The aim is to find the share of N replaced by P at which Al2GaInN4 (Pm) has a mean nearest-neighbour distance of 2.194 Å, to within 0.020 Å. Calculations use MACE-MPA-0 in MACE. Calculations can be done at 0, 25, 50, 75 and 100 % only.

A first calculation at 100 % yields 2.405 Å.
The starting setting was at the edge of the range, and its value is too high. So the search can only move one way. Next is 75 %, with a result of 2.188 Å.
The result meets the target of 2.194 Å within the tolerance. The search ends after two runs.
For exactly 2.194 Å, interpolation between runs gives a setting of about 75.7 %.